**Matching a desired mean nearest-neighbour distance within crystals of space group I4/mmm**

This study searches 13 crystals of space group I4/mmm for a mean nearest-neighbour distance of 2.82 Å within 0.03 Å. Each candidate is evaluated in turn with r2SCAN as implemented in VASP 6.6.1.

Known values of the mean atomic mass for all candidates are summarised as follows.

```
candidate,mean atomic mass (u)
K2CaF4,27.75
Sc4AlN5,27.68
HfSi2,78.22
SrHg2Si2,108.99
CaC2,21.37
LaFe2Ge2,79.17
Ba2ScGaO4F2,49.13
Cr2Ga,57.91
Zr2Au,126.47
TlCu2Te2,117.33
LiCu3,49.39
Cs2NaBiI6,125.92
VGe2,65.40
```

Among crystals of space group I4/mmm, previous calculations show that a higher mean atomic mass generally accompanies a larger mean nearest-neighbour distance. The selection is informed by this correlation.

The search starts with Zr2Au, yielding 2.99 Å. Since the result lies above the target, the next candidate should have a lower mean atomic mass. The choice is SrHg2Si2 (108.99 u), giving 2.73 Å. A linear estimate based on the two latest results gives a mean atomic mass of about 115.04 u. The closest remaining crystal, TlCu2Te2 (117.33 u), yields 2.81 Å. As this matches the target within the tolerance, the crystal sought has been found and the search terminates.